Selecting one of the crystals of space group Cmmm by degree of spin polarisation near the Fermi level

Which of 12 crystals of space group Cmmm has a degree of spin polarisation near the Fermi level of 99.98 %, within 2.00 %? To answer this, candidates are calculated one after another using r2SCAN in the unnamed plane-wave code. The crystal structures were relaxed beforehand with PBEsol, a different method from the one used for the values here. For each candidate, the mean atomic mass is available in advance, as follows.

| candidate | mean atomic mass (u) |
|---|---|
| MnCuF4 | 32.4 |
| TaRuO4 | 57.7 |
| TaVO4 | 49.3 |
| NbVO4 | 34.6 |
| ZrHfCo4Ni4 | 74.0 |
| Ni3Pd | 70.6 |
| CoNi2Pt | 92.8 |
| Fe5Ni | 56.3 |
| FeNi2Pt | 92.1 |
| VWO4 | 49.8 |
| TiTaO4 | 48.8 |
| VNF | 28.0 |

For crystals of space group Cmmm, previous results indicate that the degree of spin polarisation near the Fermi level is mostly lower where the mean atomic mass is higher, and the search makes use of this.

CoNi2Pt is taken first, and its degree of spin polarisation near the Fermi level is 61.28 %. With the value below the target, a candidate with a lower mean atomic mass is needed, and TiTaO4 (48.8 u) gives 72.88 %. The value falls short of the target, so the next candidate should have a lower mean atomic mass. VNF, at 28.0 u, gives 100.00 %. The result is within tolerance of the target, which identifies this as the crystal sought.